# Which of the crystals of space group P6_3/mmc has the wanted maximum atomic spin moment

I searched 8 crystals of space group P6_3/mmc for a maximum atomic spin moment of 2.597 μB, allowing 0.020 μB either way, calculating one candidate at a time with LDA in CP2K 2026.2. I took the crystal structures as relaxed with PBEsol and did not relax them again. Here are the candidates with their density of states near the Fermi level, as found in earlier calculations:

| candidate | DOS within 0.2 eV of the Fermi level (states/eV per atom) |
|---|---|
| Fe2Si | 0.89 |
| Fe2Ge | 0.95 |
| CrGe | 0.45 |
| MnCoGe | 0.73 |
| Co3Si | 1.42 |
| MnNiSi | 0.58 |
| MnInO3 | 0.18 |
| MnFeGe | 0.81 |

In my earlier results for crystals of space group P6_3/mmc, those with a higher density of states near the Fermi level mostly have a smaller maximum atomic spin moment. I used this to guide the choice, but only within crystals of space group P6_3/mmc. The search began with MnInO3, which gave a maximum atomic spin moment of 3.752 μB. Since the result was too high, the next candidate needed a higher density of states near the Fermi level. I chose MnCoGe, with 0.73 states/eV per atom, and got 2.853 μB. The last two results place the target at a density of states near the Fermi level of about 0.89 states/eV per atom on a straight line. Nearest among the remaining crystals is Fe2Si (0.89 states/eV per atom), which gave 2.235 μB. Following a straight line through the last two results leads to a density of states near the Fermi level of about 0.80 states/eV per atom. I ran MnFeGe, the nearest remaining candidate at 0.81 states/eV per atom, and obtained 2.590 μB. With this result within the tolerance, the search is over after four runs, and this is the crystal I was after.